Finding which of the 17 crystals that contain niobium has a minimum direct gap of 0.91 eV, within 0.10 eV, meant calculating the candidates one after the other, which I did with LDA in GPAW. The crystal structures themselves had been relaxed beforehand with PBE. I started from the known mean atomic mass of each candidate, listed in the table below.

```
candidate	mean atomic mass (u)
Nb2O5 (Pbam)	38.0
Y4NbBi2SbO14 (C2/m)	55.1
YNbO4 (P2/c)	41.0
TaNbSe5 (Cm)	95.5
Cs4NbTlBr12 (R-3m)	99.3
NaNbO3 (R3m)	32.8
ScNbO4 (P-4m2)	33.6
Li2NbSbO6 (R3)	32.5
TaNbAl2N4O2 (P1)	41.6
HfNb2GeO8 (Cm)	47.1
K3Ta2NbO9 (P-3m1)	47.7
Ba2NbSbO6 (Amm2)	58.5
Cs4NbBiCl12 (P-3m1)	69.9
Li2NbOF5 (P3_1)	24.2
NbAlSi2O8 (I-4m2)	25.3
YNbO4 (Imm2)	41.0
LuNbSi2O8 (I-4m2)	37.7
```

For crystals that contain niobium, earlier results show the mean atomic mass and minimum direct gap mostly move in opposite directions: where the mean atomic mass is higher, the minimum direct gap is mostly smaller. That guided the choice.

The first candidate was NaNbO3, with a minimum direct gap of 3.35 eV. This was too high, which called for a higher mean atomic mass. I chose Cs4NbBiCl12 at 69.9 u, and the result was 0.89 eV. That makes this crystal the one being looked for, and the search stops here.